Calculations with PBE in Quantum ESPRESSO are performed on one candidate at a time to find which of 13 crystals that contain arsenic has a density of 5.7 g/cm³, within 0.1 g/cm³.

The mean atomic mass is already known for each candidate and is listed in the following table.

| candidate | structure | mean atomic mass (u) |
|---|---|---|
| In4As3P | I-42m | 89.4 |
| TaAsP | C2/m | 95.6 |
| Li2Ag2Sn2SbAs3 | Fmm2 | 81.4 |
| Ga2Sb4As4PN | C222 | 80.9 |
| Al2In4As3P3 | P3m1 | 69.2 |
| In4AsP3 | Cc | 78.4 |
| Ga3InAsP3 | P3m1 | 61.5 |
| Al4As3P | Cm | 45.5 |
| YAl2Ga4AsN8 | I-4m2 | 38.0 |
| SiAs2O5 | Cmc2_1 | 32.2 |
| Al2In2Sb2AsP | Pmm2 | 79.1 |
| ScAsO4 | I4_1/amd | 30.6 |
| Al2AsP | R-3m | 40.0 |

Among crystals that contain arsenic, a higher mean atomic mass has been found in earlier results to go mostly with a higher density, and the selection was guided accordingly. A value of 3.8 g/cm³ is found for the first candidate, SiAs2O5. This result is too low, so a crystal with a higher mean atomic mass is taken next: Al2In4As3P3, with a mean atomic mass of 69.2 u. It gives 4.4 g/cm³. The result lies below the target. Accordingly, In4As3P, whose mean atomic mass of 89.4 u is higher, is calculated next and gives 5.2 g/cm³. A linear estimate from the two most recent results suggests a mean atomic mass of roughly 102.0 u. The closest candidate left is TaAsP, at 95.6 u, which yields 9.2 g/cm³. No further crystal was identified. From the results obtained so far and the rule used to guide the search, the desired crystal is expected to have a mean atomic mass between 89.4 u and 95.6 u, yet none of the remaining candidates falls in this interval. The closest value was found for In4As3P, at 5.2 g/cm³.